The lattice parameter a of SiS2 (CdI2 type) as a function of share of Si replaced by Zr

For SiS2 (CdI2 type), which share of Si replaced by Zr brings the lattice parameter a to 3.565 Å, give or take 0.020 Å? We find out by running r2SCAN+rVV10 in the unnamed code. Calculations can be done at 0, 25, 50, 75 and 100 % and at no other settings.

Our first calculation is at 75 %, and it gives 3.606 Å. The value is too high, and one run alone does not show the direction, so we add a run at 25 %. Result: 3.396 Å. Between 25 % and 75 % lies the answer, so we go to 50 % next. The result is 3.493 Å. The results for the neighbouring settings 50 % and 75 % bracket 3.565 Å, but both fall outside the tolerance. The nearest is 75 %, at 3.606 Å. If we interpolate in a straight line, the target sits at about 66 %.